**Dependence of the lattice parameter c of Pt2TeSe3 (P3m1) on share of Se replaced by I**

The aim is the share of Se replaced by I giving Pt2TeSe3 (P3m1) a lattice parameter c of 10.3002 Å, within 0.0100 Å, found by r2SCAN+D3(BJ) calculations in VASP 6.6.1. Results are available solely for 0, 3.7, 8.33 and 16.67 %.

Run one, at 0 %, gives 10.2398 Å. A value below the target at the outermost setting leaves settings on one side only. The next, 8.33 %, yields 10.3902 Å. A linear estimate places the target at about 3.3 %. The run at the nearest setting, 3.7 %, yields 10.2956 Å. This is within the tolerance of the target, and the search ends.